## Searching crystals that contain aluminium for a target Fermi velocity

The question is which of 11 crystals that contain aluminium has a Fermi velocity of 2.48 ×10⁵ m/s, within 0.30 ×10⁵ m/s. The Fermi velocity is calculated with r2SCAN in VASP 6.6.1, one candidate at a time. The calculations rest on structures relaxed earlier with LDA. For all candidates, the mean atomic mass is available beforehand:

\begin{tabular}{lrr}
\hline
candidate & structure & mean atomic mass (u) \\
\hline
AlIr & CsCl type & 109.6 \\
Al2SbP & Cm & 51.7 \\
Al2AgAu & Cmmm & 89.7 \\
AlRu & CsCl type & 64.0 \\
TaMnAlRu & F-43m & 91.0 \\
TaMnAlNi & F-43m & 80.4 \\
Al2CuAg & P4mm & 56.3 \\
Ce3Al & Cu3Au type & 111.8 \\
NbAlN2 & R-3m & 37.0 \\
TaMnAlPt & F-43m & 114.5 \\
AlIr & R-3m & 109.6 \\
\hline
\end{tabular}

For crystals that contain aluminium, earlier results link a higher mean atomic mass with a lower Fermi velocity in most cases, which indicates where to look next.

1. For AlIr (R-3m), the first candidate, the result is 7.62 ×10⁵ m/s.
2. With the result above the target, the search moves to a higher mean atomic mass and takes TaMnAlPt (114.5 u), which gives 2.65 ×10⁵ m/s.

With this result the crystal sought is found, and no further candidates are examined.